# Matching a wanted mean nearest-neighbour distance within crystals that contain zirconium

Out of 13 crystals that contain zirconium, we want the one with a mean nearest-neighbour distance of 2.5328 Å, within 0.0200 Å. Candidates are calculated in turn with rev-vdW-DF2, using VASP 6.6.1.

Here is the mean atomic mass of every candidate, which we know beforehand.

| candidate | structure | mean atomic mass (u) |
|---|---|---|
| ZrSi4Ge3C2 | R3m | 44.5 |
| ZrMo2SnS8 | P2 | 54.9 |
| ZrHf2Te2Se4 | P3m1 | 113.3 |
| ZrHf3Se4S4 | P3m1 | 89.2 |
| ZrWTeSe3 | P-3m1 | 106.6 |
| Zr3HfS8 | R-3m | 59.1 |
| Zr3N | P6_322 | 71.9 |
| ZrHfSe4 | P2/c | 97.6 |
| Zr3Se2S4 | P3m1 | 62.2 |
| ZrWSn2S4 | P-6m2 | 80.1 |
| ZrSn2Se4S2 | P3m1 | 78.7 |
| Zr2Se3S | Cm | 75.2 |
| Zr3WTe8 | Imm2 | 123.2 |

We can use what is known for crystals that contain zirconium. In earlier results, those with a higher mean atomic mass mostly had a larger mean nearest-neighbour distance, so that is how we pick.

The first calculation, for ZrSi4Ge3C2, gives a mean nearest-neighbour distance of 2.1419 Å. Since that is too low, we choose ZrHf3Se4S4, with a higher mean atomic mass of 89.2 u, and obtain 2.6023 Å. Drawing a line through the last two points, the target sits near a mean atomic mass of 82.5 u. ZrWSn2S4 comes closest with 80.1 u and gives 2.5265 Å. That matches the target 2.5328 Å within the tolerance, so this is the crystal we wanted.